Share of P replaced by Sb needed for a chosen lattice parameter a in GaP (zinc blende)

Question: at which share of P replaced by Sb does the lattice parameter a of GaP (zinc blende) reach 5.891 Å, within 0.030 Å? We answer this with PBE calculations in GPAW 26.7.0. Runs are only possible at 0, 25, 50, 75 and 100 %.

At 100 %, the first calculation gives 6.214 Å.

The opening run used one end of the settings. Its value is above what we want. Only the settings on one side can help now. With 75 %, the result is 6.046 Å.

A linear estimate from the last two points puts the target near 52 %. We run 50 %, the closest setting. It gives 5.878 Å.

That is within the tolerance of the target. The search ends here.